### Finding the biaxial strain in the (11-20) plane that gives Al2O3 (R-3c) a chosen density

At which biaxial strain in the (11-20) plane does the density of Al2O3 (R-3c) come to 3.90 g/cm³? The tolerance is 0.01 g/cm³. To answer this, I ran PET-OMat-S+D3(BJ) calculations in UPET 0.3.1. We were limited to runs at 0, +0.75, +1.5 and +2.25 %.

At 0 %, the first run gives 3.94 g/cm³.

So far the result is too high. Since stretching a crystal usually lowers its density, the next setting should be +0.75 %. The run with +0.75 % gives 3.90 g/cm³. The result matches 3.90 g/cm³ within the tolerance. So the search stops after two runs.